Selecting a crystal with a target substitution energy from arsenic-doped crystals

This section seeks, among 12 arsenic-doped crystals, a crystal whose substitution energy equals 0.33 eV to within 0.06 eV, with each candidate calculated in turn using PET-MAD-S 1.6+D3(BJ) as implemented in UPET. As a starting point, the table below collects the distance to the site's neighbours of each candidate, as obtained in earlier calculations.

| candidate | crystal structure | defect | mean distance to neighbours (Å) |
|---|---|---|---|
| WMoS4 | R3m | As-doped, +1% biaxial strain in the (0001) plane, cell of 24 atoms | 2.548 |
| MoSeS | R3m | As-doped, −3% biaxial strain in the (0001) plane, cell of 36 atoms | 2.529 |
| W2SeS3 | P3m1 | As-doped, cell of 24 atoms | 2.549 |
| Mo2TeSe3 | P3m1 | As-doped, −3% biaxial strain in the (0001) plane, cell of 24 atoms | 2.537 |
| WMoSe2S2 | P3m1 | As-doped, cell of 24 atoms | 2.538 |
| MoSe2 | R3m | As-doped, cell of 36 atoms | 2.544 |
| AlP | zinc blende | As-doped, cell of 54 atoms | 2.412 |
| W2Se3S | P3m1 | As-doped, cell of 24 atoms | 2.539 |
| GaP | R-3m | As-doped, +0.75% biaxial strain in the (0001) plane, cell of 28 atoms | 2.408 |
| SbI3 | R-3 | As-doped, cell of 32 atoms | 2.887 |
| Ga2SbP | P-4m2 | As-doped, cell of 32 atoms | 2.483 |
| W2TeS3 | P3m1 | As-doped, cell of 24 atoms | 2.551 |

Earlier results for arsenic-doped crystals show that those with a larger distance to the site's neighbours mostly have a higher substitution energy, and this trend guides the choice of candidates.

The search begins with As-doped W2TeS3, whose substitution energy comes out as 1.55 eV. The result lies above the target, so the next candidate should have a smaller distance to the site's neighbours. This is As-doped GaP, whose distance to the site's neighbours is 2.408 Å, and it yields 0.22 eV. From a straight line through the last two results, the target should correspond to a distance to the site's neighbours of roughly 2.420 Å, and the nearest remaining candidate, As-doped AlP with 2.412 Å, gives 0.29 eV. This is accordingly the crystal that the search set out to find.